### Which of the crystals that contain yttrium has the wanted band gap

We look for a crystal among 12 crystals that contain yttrium whose band gap is 3.12 eV, to within 0.09 eV. Candidates are calculated one by one with PBEsol in VASP 6.6.1.

Earlier calculations provide the mean nearest-neighbour distance for all candidates. They are collected here.

| candidate | structure | mean nearest-neighbour distance (Å) |
|---|---|---|
| Y5Pd2Bi | I4/mcm | 3.00 |
| Y2Sc2AlInN6 | Cm | 2.23 |
| Y6ScBN8 | P2/m | 2.26 |
| Y2ScAlN4 | P-42m | 2.05 |
| YInN2 | P-3m1 | 2.37 |
| Y2Al5N7 | R-3m | 2.12 |
| YScN2 | P4/mmm | 2.34 |
| YMgGaO4 | I4mm | 1.93 |
| YAl2InN4 | C2/m | 2.12 |
| YSbO4 | I4_1/amd | 1.95 |
| Y2Sc5InN8 | P4/mmm | 2.28 |
| Y3Sc2InN6 | P-3m1 | 2.33 |

The choice is guided by what earlier results show for crystals that contain yttrium: where the mean nearest-neighbour distance is larger, the band gap is mostly smaller. Starting with YSbO4, we obtain 2.32 eV. Since the value falls short of the target, YMgGaO4 was taken next because of its smaller mean nearest-neighbour distance of 1.93 Å. The result is 3.18 eV. This crystal meets the target of 3.12 eV, and the search stops after two runs.